The question is which of 10 crystals that contain tin has a net spin moment per atom of 1.0 μB, within 0.1 μB. I calculate the net spin moment per atom with PBE+U in VASP 6.6.1, one candidate at a time.

The table below lists the volume per atom of each candidate from earlier calculations.

<table>
<tr><th>candidate</th><th>volume per atom (Å³)</th></tr>
<tr><td>CsMnSnO4 (Pna2_1)</td><td>20.8</td></tr>
<tr><td>EuAg2Sn3Sb (Pnma)</td><td>26.3</td></tr>
<tr><td>LiFeSnO4 (Imma)</td><td>11.9</td></tr>
<tr><td>GdNi3Sn6 (Pmmn)</td><td>21.0</td></tr>
<tr><td>Eu2SnBi3 (P6_3/mmc)</td><td>34.5</td></tr>
<tr><td>Cs2Fe3SnF12 (R-3m)</td><td>18.1</td></tr>
<tr><td>TlNiSnO4 (P-3m1)</td><td>15.4</td></tr>
<tr><td>FeSn3O2F10 (C2/m)</td><td>13.5</td></tr>
<tr><td>GdFe6Sn6 (P6/mmm)</td><td>17.7</td></tr>
<tr><td>TiMn4SnO8 (I-4m2)</td><td>12.4</td></tr>
</table>

For crystals that contain tin, earlier results link a larger volume per atom to a larger net spin moment per atom in most cases. That guided which candidate I took.

For GdFe6Sn6, the first candidate, I get 0.5 μB. Below the target, so next comes GdNi3Sn6, whose volume per atom is larger at 21.0 Å³. It gives 0.7 μB. A straight line through the last two points gives a target volume per atom of roughly 26.0 Å³. Among those left, EuAg2Sn3Sb is closest at 26.3 Å³, and its result is 1.0 μB. This is the crystal I was looking for, so the search ends here.